The task: find the number of layers at which Ga2TeSe (R3m) has a minimum direct gap of 1.05 eV, to within 0.05 eV. We compute with HSE06@PBE in GPAW. We take the crystal structures from an earlier relaxation with r2SCAN+D3(BJ). Runs are possible at 1, 2, 3 and 4 layers, and at no other setting.

We start at 1 layer and obtain 2.00 eV. The run at the extreme setting returns a value above the target. This leaves settings on one side only, and the next candidate there is 2 layers. It yields 1.68 eV.

The last step went the right way but not far enough, so we go on to 4 layers. It gives 1.02 eV. This matches the target 1.05 eV within the tolerance, so no further run is needed. The search uses three runs.